Search among films that contain phosphorus for a target work function

The question is which of 12 films that contain phosphorus has a work function equal to 4.89 eV to within 0.08 eV. Candidates are calculated one after another with PBE, using Quantum ESPRESSO. The mean nearest-neighbour distance of each candidate, known from earlier calculations, is listed below.

| candidate | crystal structure | film | mean nearest-neighbour distance (Å) |
|---|---|---|---|
| LiGaNi2P2(100) | – | 8 Å, Ga at the surface | 2.36 |
| BaGaCuP2(100) | I-4m2 | 5.9 Å | 2.50 |
| MnPBr(100) | Pca2_1 | 5.8 Å | 2.33 |
| Cs2ZrAsP(010) | Immm | 5.3 Å | 2.93 |
| CaAgP(10-10) | P-62m | 18.3 Å | 2.73 |
| HfMoP(10-10) | P-62m | 6.0 Å | 2.56 |
| TaNbP2(010) | Cm | 5.0 Å | 2.46 |
| MnP(001) | Pnma | 8.8 Å | 2.27 |
| Sc3PSe2(110) | – | 12 Å, P at the surface | 2.64 |
| TaAsP(100) | C2/m | 12.1 Å | 2.57 |
| B4AsPN2(11-20) | R3m | 7.4 Å | 1.65 |
| WP2(010) | Cmc2_1 | 5.6 Å | 2.32 |

Among films that contain phosphorus, a larger mean nearest-neighbour distance has mostly gone with a smaller work function in earlier results. The next candidate is chosen on this basis. Candidate 1: BaGaCuP2(100). Calculated work function: 3.73 eV. To raise the result, MnP(001) is chosen, whose mean nearest-neighbour distance is smaller (2.27 Å). Its value is 4.94 eV. This crystal meets the criterion, which concludes the search.